## How to find the pressure that gives Cs2AgSbCl6 (Fm-3m) a wanted effective hole mass

Here we search for the pressure that gives Cs2AgSbCl6 (Fm-3m) an effective hole mass of 0.333 mₑ, with a tolerance of 0.006 mₑ, by running PBE calculations in CP2K. Runs are available at 0, 2, 4 and 6 GPa and at no other settings.

To begin, we try 2 GPa. The result is 0.370 mₑ. The value is above the target, but a single run does not show the direction. A second run at 0 GPa gives 0.425 mₑ. Drawing a straight line through the last two results, we expect the target near 3.3 GPa. We run at 4 GPa, the closest setting we can use, and get 0.336 mₑ. That result is close enough to 0.333 mₑ, and we can stop.